The aim here is to find the biaxial strain in the (001) plane that gives TiGa (P4/mmm) a density of 6.41 g/cm³, within 0.01 g/cm³. I ran the calculations with PBEsol in VASP 6.6.1. The settings are limited to 0, +0.8, +1.6 and +2.4 %, so any run has to use one of them.

The first run, at +2.4 %, gave 6.32 g/cm³.

At this point the result was too low. It is known that stretching a crystal usually lowers its density, and that told me which side to search on. The next setting was +1.6 %, with a result of 6.36 g/cm³.

Following a straight line through the last two runs leads to about +0.60 %. The nearest available setting, +0.8 %, gave 6.42 g/cm³.

Since this lies within the tolerance, no further runs were needed. The search took three runs in total.